For RbK2BiCl6 (Fm-3m), the question is which pressure brings the lattice parameter a to 10.85 Å, within 0.03 Å. Runs with optB88-vdW in SIESTA 5.4.2 settle it. For this question the available settings are 0, 1.5, 3 and 4.5 GPa, and the answer must be drawn from among them.

Starting at 0 GPa, we find 11.44 Å. The value so far is too high. Since pressure usually shortens the lattice parameters, the next setting lies on the side that corrects this, and it is 3 GPa. It gives 11.02 Å. A straight line through the last two runs reaches the target at about 4.2 GPa. The nearest setting available is 4.5 GPa, which gives 10.87 Å. This lies within the tolerance of the target, so the search ends after three runs.